In this example we want to find the biaxial strain in the (0001) plane at which the volume per atom of Si3Ge (R3m) comes to 19.9 Å³, within 0.1 Å³. We answer this with calculations using r2SCAN+rVV10 in VASP. Only -3, -1.5, 0, +1.5 and +3 % are available as settings for the runs, and any answer must be chosen from among them.

The first run is made at 0 % and gives a value of 20.6 Å³. Since the result so far is too high and since stretching a crystal usually gives it more volume, the sensible next step is −1.5 %. Running it gives 20.2 Å³. If we draw a straight line through the two most recent results, it meets the target near −2.6 %. We therefore run at −3 %, the closest available setting, and get 19.7 Å³. The search stops at this point because the target 19.9 Å³ falls between the results of the neighbouring settings −3 % and −1.5 %, and both lie outside the tolerance. The closer one is −3 %, giving 19.7 Å³. Interpolating along a straight line between the two results places the target at about −2.4 %.